### Strain along [010] under uniaxial stress as a means of fixing the volume per atom of Si2PbC3 (Imm2)

For Si2PbC3 (Imm2), the strain along [010] under uniaxial stress is sought that gives a volume per atom of 12.913 Å³, with a tolerance of 0.010 Å³. All runs use PBE in VASP. The protocol allows calculations at 0, +0.8, +1.6 and +2.4 % and at no intermediate or further settings.

The first run is made at 0 % and gives 12.725 Å³. At this stage the result is too low, and stretching a crystal usually gives it more volume. Setting +1.6 % is therefore run next. It gives 12.854 Å³.

On a linear estimate the target lies at about +2.33 %. Of the settings available, +2.4 % is nearest. It gives 12.918 Å³. That lies within the tolerance, and no further runs are needed.